# Screening crystals that contain oxygen for a target density

Goal: find which of 15 crystals that contain oxygen has a density of 6.438 g/cm³, within 0.100 g/cm³. The density is calculated for one candidate at a time with RPBE+D3 in VASP 6.6.1. Candidates with their known mean atomic mass:

```
candidate         structure  mean atomic mass (u)
AlGaIn2O6             P-6m2                  42.2
BiBrO                P4/nmm                 101.6
SiGeO4                   C2                  27.5
AlGaO3                   R3                  28.9
SiO2                 rutile                  20.0
Mg3ZnO4               Pm-3m                  25.3
In2O3                   R3m                  55.5
SrSnO3     cubic perovskite                  50.9
Si3GeO8                Immm                  23.7
LaAlO3     cubic perovskite                  42.8
Si2GeSnO8                P1                  31.3
Mg3ZnO4                R-3m                  25.3
In2O3                   R-3                  55.5
AlInO3                   R3                  38.0
SnO2                 P6_222                  50.2
```

The choice follows earlier results for crystals that contain oxygen: those with a higher mean atomic mass mostly have a higher density as well.

A first calculation for Si2GeSnO8 gives 3.071 g/cm³. Since the value is too low, BiBrO is tried next for its higher mean atomic mass of 101.6 u. It gives 7.701 g/cm³. Since the value is too high, In2O3 (R3m) is tried next for its lower mean atomic mass of 55.5 u. It gives 6.535 g/cm³. The search ends here, with this crystal as the answer.